Among 13 crystals of three elements we look for a crystal whose minimum direct gap is 0.4 eV to within 0.1 eV. Each candidate is calculated separately with rVV10, using the unnamed code. The volume per atom of each candidate is known from earlier calculations and is listed below.

| candidate | structure | volume per atom (Å³) |
|---|---|---|
| SnPbO2 | I-4m2 | 19.7 |
| Ge2As2Te5 | P-3m1 | 29.0 |
| W4Te7Se | Pm | 26.0 |
| H3SeC4 | P2_1/c | 12.0 |
| HgPbTe2 | P3m1 | 42.1 |
| CdSn3O4 | P4mm | 18.6 |
| GePb3O4 | Cm | 18.4 |
| WMoS4 | P-3m1 | 18.6 |
| WMoTe4 | Pmmn | 26.6 |
| H16C11S2 | P-1 | 8.8 |
| Ga2BrN | P-6m2 | 21.9 |
| ZnPbO2 | P4mm | 16.6 |
| PTeI | P3m1 | 30.6 |

For crystals of three elements, earlier results suggest that a larger volume per atom usually comes with a smaller minimum direct gap, so the choice follows that trend.

The first candidate is H3SeC4. Its minimum direct gap comes out as 2.3 eV. This is too high, so a crystal with a larger volume per atom is taken next: HgPbTe2, with 42.1 Å³. It gives 0.4 eV. With a result this close to 0.4 eV, this crystal is the one looked for, and the search is complete.